Finding the strain along [0001] under uniaxial stress that gives ScTe (P6_3/mmc) a chosen mean nearest-neighbour distance

The task: find the strain along [0001] under uniaxial stress at which ScTe (P6_3/mmc) has a mean nearest-neighbour distance of 2.9239 Å, to within 0.0006 Å. We compute with r2SCAN in GPAW. The set of possible settings consists of 0, +1, +2 and +3 % and nothing in between.

The search begins at 0 %, which gives 2.9160 Å. We know that stretching a crystal usually moves its atoms apart. With the current value too low, this points to +2 %, which yields 2.9237 Å. With this run the target 2.9239 Å is met within the tolerance. The search is complete after two runs.